**Selection among crystals that contain chromium by maximum zone-centre phonon frequency without LO shift**

Among 9 crystals that contain chromium, one with a maximum zone-centre phonon frequency without LO shift of 900.1 cm⁻¹ is sought. The tolerance is 5.0 cm⁻¹. Calculations run one by one with UPET and PET-OMat-S.

The volume per atom of every candidate is known from earlier calculations. It is listed below.

| candidate | structure | volume per atom (Å³) |
|---|---|---|
| TaNbCrC3 | Imm2 | 10.7 |
| TiCrCN | R3m | 9.4 |
| CrB2 | P6/mmm | 7.6 |
| SrCrFeAsO6 | R3 | 12.5 |
| CrWMo2N4 | P3m1 | 9.7 |
| Cr2BiAsO6 | R3 | 12.6 |
| Cr7WN8 | P3m1 | 8.5 |
| HfCrRuN3 | I4mm | 10.3 |
| Hf4NbCrN6 | P-3m1 | 11.0 |

This search draws on earlier results for crystals that contain chromium. In those, the maximum zone-centre phonon frequency without LO shift was mostly lower when the volume per atom was larger. The next candidate is chosen accordingly. The first candidate is SrCrFeAsO6. Its maximum zone-centre phonon frequency without LO shift comes out as 709.0 cm⁻¹. The target is higher. Hence TiCrCN is tried, whose volume per atom is smaller at 9.4 Å³. Its value is 665.5 cm⁻¹. The result for TiCrCN moved away from the target. This runs against the rule of thumb. So the volume per atom is not all that counts. The search goes on. A result that is too low calls for a smaller volume per atom. The candidate CrB2 has 7.6 Å³. It yields 903.1 cm⁻¹. This is the crystal sought. The search stops after three runs.